The volume per atom of InSb (zinc blende) is to be brought to 34.30 Å³, within 0.03 Å³, by adjusting the strain along [111] under uniaxial stress. Each setting is calculated with LDA using SIESTA. Calculations are available only at the following settings: -1.6, -0.8, 0, +0.8 and +1.6 %.

A first calculation at 0 % gives 33.99 Å³. It is known that stretching a crystal usually gives it more volume. With the current value too low, the next run therefore uses +1.6 % and returns 34.28 Å³. The search ends at +1.6 %, where the value of 34.28 Å³ meets the target of 34.30 Å³.